Which of 9 crystals of the Cu3Au type has a density of states near the Fermi level of 1.0 states/eV per atom, within 0.1 states/eV per atom? To answer this, the density of states near the Fermi level is calculated for one candidate at a time with rSCAN in VASP. Known from earlier calculations, the volume per atom of the candidates is as follows.

```
candidate	volume per atom (Å³)
FePt3	14.72
LiGa3	16.00
InNi3	12.63
HfRh3	14.94
Fe3Pt	13.06
Mg3Sn	22.07
Ni3Pt	11.87
FeCo3	10.99
InAg3	18.32
```

Guided by earlier results for crystals of the Cu3Au type, in which a larger volume per atom mostly came with a lower density of states near the Fermi level, the search picks its candidates accordingly.

First in line is HfRh3. Its calculated density of states near the Fermi level is 0.8 states/eV per atom. This is too low, so a crystal with a smaller volume per atom comes next: Fe3Pt, whose volume per atom is 13.06 Å³. It gives 1.0 states/eV per atom. With this value inside the tolerance, the search is complete after two runs.